Search over strain along [001] under uniaxial stress for a target transverse strain of Si3Bi4O12 (I-43d)

At which strain along [001] under uniaxial stress does the transverse strain of Si3Bi4O12 (I-43d) come to 0.255 %? The tolerance is 0.020 %. Runs are done with PET-MAD-S 1.6 in UPET 0.3.1. Calculations can be done for -1.6, -0.8, +0.8 and +1.6 % and for no other settings.

At +1.6 %, the first calculation gives -0.230 %. The result is too low. From physics, a crystal that is stretched in one direction usually shrinks across it. That points to -0.8 % as the next setting. -0.8 % gives 0.130 %. The last two points on a straight line give about -1.63 % for the target. The run goes to -1.6 %, the nearest option, and gives 0.269 %. This is within the tolerance. The search ends here.